The question in this section is which of 9 crystals that contain cadmium has a mean nearest-neighbour distance of 2.863 Å, to within 0.030 Å. The mean nearest-neighbour distance was calculated one candidate at a time with SevenNet-0 in SevenNet.

Below is a table of the candidates with their mean atomic mass, which is already known.

```
candidate     structure  mean atomic mass (u)
Li2CdSnS4         I-42m                 46.66
V2ZnCdO7             C2                 35.61
Cd3Pb3Te5S         Pmmm                135.74
Zn3CdS4            Amm2                 54.60
ZnCdSe2             R3m                 83.93
CdGeSe2          P4/mmm                 85.75
AlGaCd2As2S2         Pm                 66.94
MgZn2CdO4            Pm                 41.43
Li2CdGe         Heusler                 49.73
```

Previous results indicate that, for crystals that contain cadmium, those with a higher mean atomic mass tend to have a larger mean nearest-neighbour distance as well. I used this to select the candidates.

First, Zn3CdS4 was calculated, and the result is 2.371 Å.

As this is too low, a crystal with a higher mean atomic mass was needed, and CdGeSe2, at 85.75 u, gives 2.851 Å.

This is within the tolerance, so this crystal is the one that was being looked for.